Here is how I looked for the share of Al replaced by Ga that brings the lattice parameter c of Sc4Al3InN8 (P2/m) to 10.2363 Å, within 0.0080 Å. All runs used PBEsol in VASP. The setup allows runs at 0, 33.3, 66.7 and 100 %, but not at any other setting.

I started at 33.3 %, which gave 10.2741 Å. The value was above the target, so I added a run at 100 % to see the direction. That gave 10.4076 Å. The last two runs, joined by a straight line, point to roughly 14 %. I used 0 %, the closest available, and it gave 10.2405 Å. With that, the target of 10.2363 Å is met within the tolerance, and the search is done.